Which of 10 films that contain tin has an ionisation energy of 4.50 eV, within 0.06 eV? The ionisation energy is calculated for one candidate at a time, with PBE+D3 in VASP 6.6.1. These calculations start from structures that had already been relaxed with PBEsol.

Below, the band gap of each candidate is given as found in earlier calculations.

```
candidate         crystal structure                     film  band gap (eV)
BeSnP2(110)                       –   10 Å, P at the surface          0.462
SnS2(001)                     Fd-3m                    7.8 Å          1.079
Be5Sn5Sb4P6(110)                  –  10 Å, Sb at the surface          0.456
SnGeSiC(11-20)                  R3m                    7.5 Å          0.155
GeSnO4(100)                    Cmmm                    6.5 Å          1.195
GeSn(0001)                     R-3m          7.1 Å, H-capped          0.155
SnC(110)                zinc blende          3.6 Å, H-capped          2.970
ZnSnTeC(11-20)                  R3m                    7.6 Å          0.465
SiGe2Sn(110)                  I-42d         10.3 Å, H-capped          0.911
Be5Sn5As4P6(110)                  –  10 Å, As at the surface          0.285
```

For films that contain tin, earlier results suggest that the band gap and the ionisation energy tend to rise together. Candidates with a larger band gap are therefore expected to have a higher ionisation energy.

The first candidate is GeSnO4(100), and its ionisation energy comes out as 8.15 eV.

To bring the value down, the search moves to a smaller band gap. With 0.155 eV, SnGeSiC(11-20) is chosen, and it gives 4.48 eV.

This crystal is the one that was looked for, and the search ends here.